The task is to find, among 9 films with (010) faces that contain sulfur, a crystal whose electron affinity is 4.7 eV to within 0.1 eV. The electron affinity is computed with PBE in CP2K, one crystal after another. Previous calculations have already given the band gap of all candidates, summarised below.

| candidate | crystal structure | film | band gap (eV) |
|---|---|---|---|
| SrLiSbS3(010) | P2_1/c | 12.4 Å | 0.99 |
| AlAgSeS(010) | Cc | 4.1 Å | 2.73 |
| Ag4GeCS6(010) | Cm | 5.9 Å | 0.82 |
| BaSn2PbS4(010) | – | 12 Å, Pb at the surface | 1.71 |
| BaSnS2(010) | – | 12 Å, Ba at the surface | 1.82 |
| SnS(010) | Pnma | 8.0 Å | 1.04 |
| Ge2TeS(010) | Cm | 8.1 Å | 1.02 |
| La2S2O(010) | Pnma | 4.1 Å | 2.76 |
| Ge5Te4S(010) | Cm | 4.2 Å | 0.84 |

Among films with (010) faces that contain sulfur, a larger band gap has so far mostly gone with a smaller electron affinity. This guides the choice of the next candidate. For Ge2TeS(010), the first crystal we calculate, the electron affinity is 3.9 eV. As the value falls short of the target, the next candidate is chosen with a smaller band gap. This is Ge5Te4S(010) (0.84 eV), which yields 3.9 eV. The result is below target, so Ag4GeCS6(010), with a smaller band gap of 0.82 eV, is next. It gives 4.6 eV. That makes it the crystal we set out to find.